This search looks for the biaxial strain in the (0001) plane that gives CrAgTeSe (R3m) a mean nearest-neighbour distance of 2.629 Å, within 0.003 Å. All runs use LDA in CP2K 2026.2. Runs can only be done at the following settings: -1.5, 0, +1.5 and +3 %.

We start at 0 % and get 2.607 Å.

We know that stretching a crystal usually moves its atoms apart. With the current value too low, that points toward +3 %, which comes out at 2.634 Å.

The target lies between the results at 0 % and +3 %, so we try +1.5 %, which lies between them. It gives 2.621 Å.

This search finishes without a setting inside the tolerance. The closest result is 2.634 Å, from +3 %. The target of 2.629 Å falls between the results of the neighbouring settings +1.5 % and +3 %, and a straight-line estimate places it near +2.4 %.